The target is a formation energy of 0.74 eV/atom, with a tolerance of 0.06 eV/atom, among 10 crystals of space group P6_3mc. Each candidate is calculated in turn with rev-vdW-DF2 in Quantum ESPRESSO.

The table below lists the mean nearest-neighbour distance of each candidate, taken from earlier calculations.

| candidate | mean nearest-neighbour distance (Å) |
|---|---|
| LaTeCl | 3.02 |
| SiC | 1.89 |
| BiTeCl | 3.00 |
| MgIn2S4 | 2.50 |
| ZnIn2S4 | 2.46 |
| MoTeS | 2.53 |
| ReSeS | 2.44 |
| GeSn4C3 | 2.26 |
| GePb4C3 | 2.37 |
| GaInSeS | 2.51 |

Among crystals of space group P6_3mc, a larger mean nearest-neighbour distance has mostly gone with a lower formation energy in earlier results, and the search uses this as a guide. A first calculation for ZnIn2S4 yields a formation energy of -0.67 eV/atom. With the result too low, GeSn4C3 follows, having a smaller mean nearest-neighbour distance of 2.26 Å. It gives 0.75 eV/atom. The search ends here, since this crystal meets the target of 0.74 eV/atom.